### Volume per atom among crystals of space group P3m1

We search 12 crystals of space group P3m1 for a volume per atom of 9.169 Å³, within 0.700 Å³, calculating one candidate at a time with PET-MAD-S 1.6 in UPET. For all candidates, the mean atomic mass is known in advance:

\begin{tabular}{lr}
\hline
candidate & mean atomic mass (u) \\
\hline
Ca2PCl & 37 \\
InAuS2 & 94 \\
Zn2CdS3 & 57 \\
NbVN2 & 43 \\
GeSnC4 & 40 \\
B8Sb3As2P3 & 43 \\
Ti2GeSnC2 & 52 \\
Al3B2AsN6 & 22 \\
Zn5HgTe5S & 100 \\
Ga3SbAs2 & 80 \\
GaInAs2 & 84 \\
AlB3N4 & 14 \\
\hline
\end{tabular}

Earlier results for crystals of space group P3m1 show that those with a higher mean atomic mass mostly have a larger volume per atom. This trend guides the choice of candidates.

The search begins with Zn5HgTe5S. Its volume per atom is 28.076 Å³. This is too high, so a crystal with a lower mean atomic mass is next: Ca2PCl, with a mean atomic mass of 37 u. It gives 28.591 Å³. The result for Ca2PCl moved away from the target, against the rule of thumb, so the mean atomic mass is not all that counts. The search continues. Being above the target, this calls for a lower mean atomic mass. AlB3N4, at 14 u, gives 7.018 Å³. A linear estimate from the last two results places the target near a mean atomic mass of 16 u. The closest remaining candidate is Al3B2AsN6, at 22 u, with 9.353 Å³. This crystal satisfies the tolerance and is the one looked for, and the search concludes after four runs.